## Tuning the Fermi velocity of GaInSbP (P3m1) through the biaxial strain in the (0001) plane

The aim of this part of the work was to locate the biaxial strain in the (0001) plane for which the Fermi velocity of GaInSbP (P3m1) equals 3.514 ×10⁵ m/s within a tolerance of 0.010 ×10⁵ m/s. The calculations were carried out with WC in GPAW. The crystal structures used in these calculations had been relaxed beforehand with PBE. Since runs are possible only at -1.6, -0.8, 0, +0.8 and +1.6 %, the answer is restricted to these values.

The first calculation, at +1.6 %, gives 3.365 ×10⁵ m/s.

With the first run at the edge of the range giving too low a value, the search could continue in one direction only, and the run at +0.8 % then gave 3.410 ×10⁵ m/s.

The straight line defined by the last two results crosses the target at approximately -1.05 %, so the next run was made at -0.8 %, the nearest available setting. It yields 3.508 ×10⁵ m/s.

This value lies within the tolerance, so the search was complete after three runs.